## Finding the biaxial strain in the (100) plane that gives Ga2O3 (C2/m) a target strain normal to the plane

The aim is to find the biaxial strain in the (100) plane at which Ga2O3 (C2/m) has a strain normal to the plane of -1.197 % (tolerance 0.200 %). Calculations were run with PBEsol in VASP 6.6.1. The available settings are limited to -2, -1, +1 and +2 %.

The first run, at +2 %, gives -2.454 %. The current value is too low, and a crystal that is stretched in a plane usually gets thinner across it. The search therefore continued with -1 %, which produced 1.281 %. Drawing a straight line through the last two results puts the target near +1.0 %. At +1 %, the nearest setting available, the value is -1.240 %. That lies close enough to -1.197 %, and the search stops after three runs.

The following table sets out each of these runs in turn, from first to last.

```
strain (%)  normal strain (%)
2                      -2.454
-1                      1.281
1                      -1.240
```